Which of 14 films with (110) faces has a minimum direct gap of 3.83 eV, within 0.20 eV? Calculations in the unnamed plane-wave code with r2SCAN+rVV10 answer this, one candidate after another. For each candidate, earlier calculations provide the mean nearest-neighbour distance. The table collects these values.

```
candidate        crystal structure                    film  mean nearest-neighbour distance (Å)
Si2N2O(110)                 Cmc2_1                   9.4 Å                                1.645
Cu4SeO(110)                  P-43m                  13.2 Å                                1.964
GaP(110)               zinc blende                   7.8 Å                                2.328
Ti3Pb2O8(110)                 C2/m                   5.3 Å                                1.920
SiGeO4(110)                 I4_1md                   4.3 Å                                1.731
AlWO4(110)                    C2/m                   9.7 Å                                1.854
Cs2PtBr6(110)                    –  8 Å, Br at the surface                                2.746
HgZnTe2(110)                 I-42d                   6.7 Å                                2.635
HfNiGe(110)           half-Heusler                   8.2 Å                                2.437
PbSe(110)                rock salt                  13.2 Å                                2.878
Cs2PtBr4F2(110)                  –   8 Å, F at the surface                                2.472
SrGeF6(110)                  Fm-3m                   8.9 Å                                1.865
Cs3AlF6(110)                 Fm-3m                   6.5 Å                                2.130
PbS(110)                 rock salt                  18.8 Å                                2.852
```

We use a rule from earlier results for films with (110) faces. In these crystals, the minimum direct gap mostly falls as the mean nearest-neighbour distance rises. So a larger mean nearest-neighbour distance points to a smaller minimum direct gap.

The first candidate is Cs2PtBr4F2(110). Its minimum direct gap comes out at 1.94 eV.

Since the result is too low, the next candidate has a smaller mean nearest-neighbour distance. It is Cu4SeO(110), whose mean nearest-neighbour distance is 1.964 Å. The calculation gives 0.60 eV.

The result for Cu4SeO(110) moved away from the target. This goes against the rule of thumb. So the mean nearest-neighbour distance is not all that counts. The search goes on. Since the result is too low, the next candidate has a smaller mean nearest-neighbour distance. It is Si2N2O(110), whose mean nearest-neighbour distance is 1.645 Å. The calculation gives 4.42 eV.

By a straight line through the last two results, the target lies near a mean nearest-neighbour distance of 1.694 Å. We take SiGeO4(110), whose mean nearest-neighbour distance of 1.731 Å is closest among those left. It gives 3.96 eV.

The value meets the target of 3.83 eV. The search ends with this crystal.